**Finding the pressure at which VWO5 (I4mm) reaches a target lattice parameter a**

The question for VWO5 (I4mm) is this: at which pressure does its lattice parameter a come to 5.076 Å, within 0.001 Å? Calculations with PBEsol in VASP will tell us. In answering this, we are restricted to the settings at which a run can be made, namely 0, 2.5, 5 and 7.5 GPa.

The first run, at 7.5 GPa, gives 5.063 Å. So far the result is too low. Physics tells us that pressure usually shortens the lattice parameters, and following that hint we move to 5 GPa, where the value comes out at 5.068 Å. If we draw a straight line through the last two results, it meets the target at roughly 1.0 GPa. We therefore run at 0 GPa, the closest setting available, and obtain 5.087 Å. By a linear estimate from the last two runs, the target should lie at about 2.9 GPa. The run at 2.5 GPa, the nearest setting available, gives 5.076 Å. This meets the target of 5.076 Å within the tolerance, which brings the search to an end.